Crystals that contain sodium: a search on formation energy

This page tracks a search among 13 crystals that contain sodium. The goal is a formation energy of -0.920 eV/atom, give or take 0.080 eV/atom. Candidates are calculated one by one with PBEsol in VASP.

Earlier calculations give the volume per atom of each candidate. The table below lists them.

\begin{tabular}{lrr}
\hline
candidate & structure & volume per atom (Å³) \\
\hline
NaBr2Cl & P4/mmm & 31.485 \\
Na2ScInO4 & P-3m1 & 14.655 \\
NaYBi6 & P4/mmm & 29.049 \\
BaNa3LuSe4 & P-43m & 32.567 \\
Na6CdSn2 & C2/m & 28.410 \\
NaLi7O4 & P-43m & 8.871 \\
Na4I2O & I4/mmm & 24.349 \\
NaTlCl2 & P4/mmm & 23.692 \\
Na2SbNO6 & R32 & 14.432 \\
CsNaPb2I6 & P4/mmm & 48.613 \\
Na4MgCd & I422 & 30.751 \\
KNa3Te2O6 & P-3 & 16.093 \\
NaSbF6 & Fm-3m & 18.403 \\
\hline
\end{tabular}

Earlier results for crystals that contain sodium show a trend. Those with a larger volume per atom mostly have a higher formation energy. We use this to guide the choice.

The first candidate is NaSbF6. Its formation energy comes out as -2.543 eV/atom. Below target. The next choice is CsNaPb2I6, with a larger volume per atom of 48.613 Å³. Its result is -0.995 eV/atom. This crystal matches the target within the tolerance. The search is done.